Searching crystals of three elements for a given transverse speed of sound

Among 15 crystals of three elements, I searched for a transverse speed of sound of 2.1 km/s within 0.1 km/s, running PET-OMat-S in UPET for one candidate at a time. Known mean nearest-neighbour distances from earlier calculations, per candidate:

```
candidate         structure  mean nearest-neighbour distance (Å)
Hf3Ti4N7               Immm                                2.157
Li7VO6                   R3                                1.909
ZrCuPb             P6_3/mmc                                2.812
Li4GaH4                I4/m                                1.969
AlGa4Sb5               Imm2                                2.691
Ni3PdPt4               P4mm                                2.609
Co3RuSi8               C2/m                                2.339
GaInAs2                 R3m                                2.541
SrClF                P4/nmm                                2.721
Ta2NbN3              Pmc2_1                                2.086
Ta2WMo3              P4/mmm                                2.769
CoNiB2               P4/mmm                                2.145
Rb2WBr6               Fm-3m                                2.838
NbMoN2             P6_3/mmc                                2.213
RbHgBr3    cubic perovskite                                3.058
```

For crystals of three elements, previous results show a trend: larger mean nearest-neighbour distance, mostly lower transverse speed of sound. The choice of candidates follows it. AlGa4Sb5 first: 2.4 km/s. Above target, so the next candidate has a larger mean nearest-neighbour distance: Ta2WMo3 at 2.769 Å. It gives 2.5 km/s. The result for Ta2WMo3 moved away from the target, against the rule of thumb, so mean nearest-neighbour distance is not the only factor. Since the value is too high, a larger mean nearest-neighbour distance is needed. Rb2WBr6, with 2.838 Å, gives 1.0 km/s. From a straight-line estimate the target should lie at a mean nearest-neighbour distance of about 2.787 Å. Next is ZrCuPb (2.812 Å), giving 2.1 km/s. ZrCuPb meets the target with 2.1 km/s, after four runs.